The question is at which biaxial strain in its plane the band gap of MoS2 (single layer) reaches 0.91 eV, within 0.05 eV. I answer it with LDA calculations in FLEUR MaX-R8.1. Only the following settings can be run: 0, +1.5, +3 and +4.5 %.

Starting point: 0 %, with a result of 1.88 eV.

The first run was at the end of the setting range, and its value was too high. With only one direction left, I moved to +1.5 %, which gave 1.60 eV.

The straight line through the last two results meets the target at about +5.2 %. At +4.5 %, the closest setting, the result is 0.91 eV.

That meets the target within tolerance. I ended the search after three runs.